For Ge5Sn3 (P-43m), the density depends on share of Ge replaced by C. The aim is a value of 5.604 g/cm³, within 0.060 g/cm³. The calculations are done with revTPSS in VASP. The settings at which a calculation may be performed are restricted to 0, 20, 60, 80 and 100 %.

At 20 %, the first run yields 5.717 g/cm³.

This is too high. One run does not show which way to go. So the second run is at 60 %. It gives 6.260 g/cm³.

Wrong direction. The next setting is 0 %, on the opposite side. Its result is 5.433 g/cm³.

Between 0 % and 20 % there is no other setting. The target, 5.604 g/cm³, falls between their results. Neither is close enough. The best result is 5.717 g/cm³, from 20 %. Interpolating linearly gives an estimate of about 12 %.